Calculations with PET-OMat-S in UPET are used to find, among 10 crystals of space group P-6m2, one with a Young's modulus of 481 GPa within 10 GPa. Each calculation treats a single candidate.

From earlier calculations, the mean nearest-neighbour distance of the candidates is as follows.

| candidate | mean nearest-neighbour distance (Å) |
|---|---|
| NbWB4 | 1.9507 |
| Hf2W3N5 | 2.1979 |
| Y2Sc2Si3 | 2.6499 |
| W4MoN5 | 2.1907 |
| V6BiSb | 2.5821 |
| KHfAsCl2 | 2.6795 |
| MgMn6Ga3As3 | 2.5541 |
| Ni2PI | 2.4554 |
| Al9CdFeMo | 2.6088 |
| Na2Be3S4 | 2.2233 |

Within crystals of space group P-6m2, those with a larger mean nearest-neighbour distance have in earlier results mostly shown a lower Young's modulus. The next candidate is chosen with this in mind.

V6BiSb is calculated first and gives 62 GPa. This is too low, so a crystal with a smaller mean nearest-neighbour distance is taken next: NbWB4, with a mean nearest-neighbour distance of 1.9507 Å. It gives 484 GPa. The crystal thus meets the target of 481 GPa, and no further candidate is examined.